The goal is a crystal with a formation energy of -2.600 eV/atom, within 0.100 eV/atom. The candidates are 12 crystals that contain aluminium. We compute them one after another with PBE in SIESTA. The table below lists the known mean atomic mass of each candidate.

| candidate | mean atomic mass (u) |
|---|---|
| Al5Cu4Ag (C2/m) | 50 |
| Al2In3P5 (R3m) | 55 |
| Ti2TaNbAl8Ni4 (Fmm2) | 51 |
| AlGaIn2Sb2As2 (Pm) | 90 |
| YSc3AlGaN6 (C2) | 34 |
| Y2ScAlO6 (P4/mmm) | 35 |
| LaTa2AlO8 (P2) | 55 |
| Al3Ga4As4N3 (R3m) | 50 |
| AlCd3 (P-6m2) | 91 |
| Ca4Mn2Al2O11 (P4/mmm) | 26 |
| Al3InP4 (R3m) | 40 |
| Y2ScAlN4 (R-3m) | 38 |

In earlier results for crystals that contain aluminium, a higher mean atomic mass usually accompanies a higher formation energy. Candidates are chosen with this in mind.

The first candidate is Al3InP4. Its formation energy comes out as -0.515 eV/atom. The result is too high. We therefore pick a crystal with a lower mean atomic mass: Ca4Mn2Al2O11, at 26 u. It gives -2.640 eV/atom. This lies within the tolerance, so this crystal is the one looked for.